### Locating a prescribed change in volume per atom within bismuth-doped crystals

This section searches 16 bismuth-doped crystals for a change in volume per atom of 3.684 %, with a tolerance of 0.100 %. The calculations use r2SCAN in VASP 6.6.1 and proceed candidate by candidate.

For each candidate, the distance to the site's neighbours is already known from previous calculations. The table below shows these values.

| candidate | crystal structure | defect | mean distance to neighbours (Å) |
|---|---|---|---|
| SnSiO4 | Cmmm | Bi-doped, cell of 24 atoms | 2.163 |
| In2CdSnAs4 | I-42m | Bi-doped, cell of 32 atoms | 2.779 |
| Si5Ge6Sn | P3m1 | Bi-doped, cell of 48 atoms | 2.703 |
| Si5Ge7 | Cm | Bi-doped, cell of 36 atoms | 2.662 |
| Ge3N4 | P6_3/m | Bi-doped, cell of 28 atoms | 2.143 |
| SnS2 | I-42d | Bi-doped, cell of 30 atoms | 2.603 |
| IrRuO4 | P-42_1m | Bi-doped, cell of 24 atoms | 2.127 |
| CdPbTeS | R3m | Bi-doped, cell of 28 atoms | 3.054 |
| GeSnO4 | P-42_1m | Bi-doped, cell of 24 atoms | 2.167 |
| SiB3 | Imma | Bi-doped, cell of 64 atoms | 2.206 |
| CdSnP2 | I-42d | Bi-doped, cell of 32 atoms | 2.688 |
| HfTiCN | I-4m2 | Bi-doped, cell of 32 atoms | 2.403 |
| HfSiC2 | R3m | Bi-doped, +2.25% biaxial strain in the (0001) plane, cell of 28 atoms | 2.286 |
| MnAl2O4 | spinel | Bi-doped, cell of 56 atoms | 2.205 |
| Cu2HgBr4 | I-42m | Bi-doped, cell of 35 atoms | 2.805 |
| HfTi5N6 | C2/m | Bi-doped, cell of 36 atoms | 2.318 |

Among bismuth-doped crystals, a larger distance to the site's neighbours has in earlier results mostly gone together with a smaller change in volume per atom. The search draws on this tendency.

1. The first candidate is Bi-doped IrRuO4. Its change in volume per atom comes out as 4.535 %.
2. The result exceeds the target. We therefore turn to Bi-doped HfTi5N6, whose distance to the site's neighbours of 2.318 Å is larger. Its value is 3.983 %.
3. Through the two latest results we draw a straight line, which meets the target near a distance to the site's neighbours of 2.421 Å. We take Bi-doped HfTiCN, with 2.403 Å, and obtain 3.725 %.

This meets the target of 3.684 % within the tolerance. The crystal sought has been found after three runs.